We look for the biaxial strain in the (001) plane at which Al3InP4 (P-43m) has a maximum zone-centre phonon frequency without LO shift of 423.25 cm⁻¹. A deviation of up to 0.40 cm⁻¹ is accepted. Each run is a PBE+D3 calculation with CP2K 2026.2. Runs can be done at -0.5, 0, +0.5 and +1 % and nowhere else. Any answer has to come from one of these settings.

Run 1 is at 0 % and gives 425.66 cm⁻¹. The value is above the target. To find the direction, a second run is made at +0.5 %. The result is 423.09 cm⁻¹. That is close enough to 423.25 cm⁻¹. We stop after two runs. Interpolated between the runs, the setting for exactly 423.25 cm⁻¹ is about +0.469 %.